### Biaxial strain in the (001) plane as a control on the volume per atom of CoCu2Ag (C2/m)

At which biaxial strain in the (001) plane does the volume per atom of CoCu2Ag (C2/m) reach 13.648 Å³, within 0.010 Å³? I answer this question with calculations using MACE-MPA-0 in MACE 0.3.16. Calculations are available only at the following settings: 0, +1, +2 and +3 %.

The first run, at 0 %, gives 13.366 Å³. The value so far is too low. Since stretching a crystal usually gives it more volume, I move to +2 %, which gives 13.564 Å³. A straight line through the last two runs reaches the target at about +2.8 %. The nearest available setting is +3 %, and there I obtain 13.650 Å³. This lies within the tolerance of the target, so I end the search here, after three runs.